Task: find, among 13 crystals that contain magnesium, a crystal whose band gap is 2.006 eV (tolerance 0.080 eV). Method: PBEsol, program: GPAW with local orbitals, one candidate per run. The crystal structures had been relaxed with r2SCAN beforehand. For each candidate, the mean atomic mass is already available:

```
candidate       structure  mean atomic mass (u)
MgZn3Te4            P-43m                 91.36
MgGeP2              I-42d                 39.72
LiMgPdSn            F-43m                 64.09
Mg2Cd2Te3Se            Cm                 91.90
Li2MgSnSe2S2           Pc                 47.37
Mg2Zn2Se3S             Pm                 56.04
Mg3ZnTe4            P-43m                 81.09
Mg3ZnSeS3            Pmm2                 39.18
MgZnTe2             P-4m2                 86.22
Mg2ZnO3             P-6m2                 27.00
MgTe          zinc blende                 75.95
MgZnHgTe3            Imm2                112.18
MgHgSe2               R3m                 95.71
```

Within crystals that contain magnesium, earlier results show that candidates with a higher mean atomic mass mostly have a smaller band gap. The next candidate is chosen accordingly.

First candidate: MgHgSe2, with 0.181 eV. To raise the result, Mg3ZnSeS3 is taken next, with a lower mean atomic mass of 39.18 u. It gives 2.473 eV. A line through the last two points meets the target at a mean atomic mass of about 50.70 u. Li2MgSnSe2S2, with 47.37 u, lies closest and yields 2.115 eV. A straight line through the last two results puts the target at a mean atomic mass of about 49.86 u. Of the remaining candidates, Mg2Zn2Se3S comes nearest (56.04 u). It gives 1.696 eV. The search ends without a match. From the results so far and the rule that guided the search, the wanted crystal should have a mean atomic mass between 47.37 u and 56.04 u, but none of the untried candidates falls in that interval. The closest result was that of Li2MgSnSe2S2, at 2.115 eV.